I ran PBEsol in VASP 6.6.1 to find the share of O replaced by S at which TiO2 (rutile) reaches a formation energy of -3.20 eV/atom. The tolerance was 0.10 eV/atom. Any run would have to use one of 0, 25, 50, 75 and 100 %.

At 25 %, the first result is -2.57 eV/atom. The value is above the target. With a single run the direction is unclear, so I tried 0 %. That gives -3.14 eV/atom. This one is within the tolerance. The search is finished.